# Determination of the biaxial strain in the (001) plane that yields a prescribed volume per atom in CdCu2GeSe4 (I-42m)

A sequence of runs with r2SCAN in VASP is carried out to identify the biaxial strain in the (001) plane at which the volume per atom of CdCu2GeSe4 (I-42m) equals 22.944 Å³ within 0.030 Å³. The settings considered here are restricted to -2, -1, 0, +1 and +2 %.

The search is begun at −2 %, where 22.795 Å³ is found.

It is known that stretching a crystal usually gives it more volume. With the current value too low, the calculation was therefore repeated at −1 %, which yielded 22.961 Å³. The target is thus reached within the tolerance, and the search was completed after two runs.